Crystals of space group P3m1: screening by minimum optical phonon frequency

The aim is to find, among 11 crystals of space group P3m1, one with a minimum optical phonon frequency of 134.1 cm⁻¹ (tolerance 4.0 cm⁻¹). Candidates are calculated one by one using PBEsol in Quantum ESPRESSO. For each candidate, the bulk modulus is already known from earlier calculations and is given here.

```
candidate  bulk modulus (GPa)
YAgS2                      73
ScAlInN3                  213
SrMg2AsP                   54
Ag2ICl                     34
Zn3CdSeS3                  69
ZrGeC2                    149
MgCdHgSe3                  50
ZnCd3Te4                   43
AlBAs2                     91
CsRbSnF6                   23
BaAlGeH                    51
```

Earlier results for crystals of space group P3m1 show that those with a higher bulk modulus mostly have a higher minimum optical phonon frequency, and this guided the choice of candidates.

First candidate: AlBAs2, 77.7 cm⁻¹.

As the result falls short of the target, the next candidate has a higher bulk modulus. ZrGeC2 (149 GPa) yields 118.4 cm⁻¹.

The value is below the target, so ScAlInN3 is chosen for its higher bulk modulus of 213 GPa. Its result is 131.5 cm⁻¹.

The search ends with this crystal, whose result is within the tolerance.